The birefringence of GeSe2 (I-42d) as a function of strain along [001] under uniaxial stress

The aim is to find the strain along [001] under uniaxial stress that brings the birefringence of GeSe2 (I-42d) to 0.079, to within 0.002. Calculations use PBEsol in the unnamed plane-wave code. We can run at -1, -0.5, 0, +0.5 and +1 % only.

We start at 0 % and obtain 0.099. This lies above the target. A second run at -1 % sets the direction and gives 0.080. That is close enough to the target of 0.079, and the search stops here.